From 13 crystals that contain carbon, a crystal is to be identified whose mean nearest-neighbour distance is 2.0841 Å, within 0.0100 Å. The mean nearest-neighbour distance is obtained one candidate at a time from MS2 calculations in GPAW. The table below lists the mean atomic mass of each candidate, which is already known.

| candidate | structure | mean atomic mass (u) |
|---|---|---|
| Ge3C | P-4m2 | 57.48 |
| TaWCN | Pmm2 | 97.70 |
| Ga4SeC2S | I-4 | 51.74 |
| Zr2CN | P4/mmm | 52.12 |
| SiC | wurtzite | 20.05 |
| HfC | rock salt | 95.25 |
| HfTa4NbC4 | C2/m | 104.32 |
| Ga2CS | R3m | 45.88 |
| SnC | P6_3mc | 65.36 |
| MnRh3B2C2 | P-6m2 | 51.16 |
| Al4SeCN2 | I-42m | 28.37 |
| SnC | zinc blende | 65.36 |
| Ca2C | antifluorite | 30.72 |

Since earlier results for crystals that contain carbon show that a higher mean atomic mass mostly accompanies a larger mean nearest-neighbour distance, this relation serves as a guide in choosing among the candidates.

Starting with SnC (P6_3mc), the calculated mean nearest-neighbour distance is 2.1796 Å. To lower the result, the search moves to a lower mean atomic mass: Ga4SeC2S, with 51.74 u, gives 2.1231 Å. The last two results suggest, by a linear estimate, a mean atomic mass of about 42.34 u. Ga2CS is closest among those left, at 45.88 u. It yields 2.0899 Å. This lies within the tolerance, and the crystal is accordingly the one sought.